**Locating the strain along [010] under uniaxial stress at which AlInCu2O4 (P2/m) attains a target volume per atom**

For AlInCu2O4 (P2/m), the strain along [010] under uniaxial stress required for a volume per atom of 11.694 Å³ within 0.008 Å³ is located by successive PBEsol runs in VASP 6.6.1. Calculations are available only at the following settings: -0.75, 0, +0.75 and +1.5 %.

An initial run at +1.5 % gives 11.850 Å³. The result so far is too high. Given that stretching a crystal usually gives it more volume, +0.75 % is chosen next and yields 11.800 Å³. The linear estimate is -0.84 %. The nearest setting, -0.75 %, is calculated next and gives 11.698 Å³. The target of 11.694 Å³ is thus reached within tolerance after three runs.